**On the biaxial strain in the (001) plane required for a given volume per atom of TiO2 (P4_2/mnm)**

The aim was a volume per atom of 10.215 Å³ for TiO2 (P4_2/mnm), to within 0.010 Å³, by adjusting the biaxial strain in the (001) plane. The calculations used PBEsol in VASP. The available settings are limited to -1, -0.5, 0, +0.5 and +1 %, so the answer has to be taken from among these.

At 0 %, the calculation gives 10.352 Å³. Because stretching a crystal usually gives it more volume, and the current value is too high, the appropriate next step is -1 %. The run there gives 10.214 Å³. This lies within the tolerance, so the search ends here. Exactly 10.215 Å³ would be expected at about -0.993 %, by interpolation between the runs.